Search for a target volume per atom among crystals of space group P-1

We search 13 crystals of space group P-1 for a volume per atom of 28.4 Å³, within 0.4 Å³, calculating one candidate at a time with PBE in VASP.

The following table lists the mean atomic mass of each candidate, which is already available.

<table>
<tr><th>candidate</th><th>mean atomic mass (u)</th></tr>
<tr><td>ZrTiSiSnO8</td><td>34</td></tr>
<tr><td>TaAlO4</td><td>45</td></tr>
<tr><td>Sc8Al2GaInN12</td><td>32</td></tr>
<tr><td>ZnAgP2HO7</td><td>29</td></tr>
<tr><td>Mn2Al6Mo3</td><td>51</td></tr>
<tr><td>Mn2FeSi12</td><td>34</td></tr>
<tr><td>MnIn5Rh2</td><td>104</td></tr>
<tr><td>In2AsO5</td><td>48</td></tr>
<tr><td>HfSiGe2O8</td><td>40</td></tr>
<tr><td>MgZnH4Se2O10</td><td>23</td></tr>
<tr><td>Pb10TeSeS8</td><td>127</td></tr>
<tr><td>SiGeSn2O8</td><td>39</td></tr>
<tr><td>Cs2Na2SiO4</td><td>45</td></tr>
</table>

Since earlier results for crystals of space group P-1 mostly pair a higher mean atomic mass with a larger volume per atom, the candidates are chosen accordingly. For the first candidate, In2AsO5, the volume per atom comes out as 14.0 Å³. Below the target, the search moves to a higher mean atomic mass and takes Pb10TeSeS8 (127 u). This gives 28.2 Å³. The crystal matches the target value 28.4 Å³ within the tolerance, which ends the search.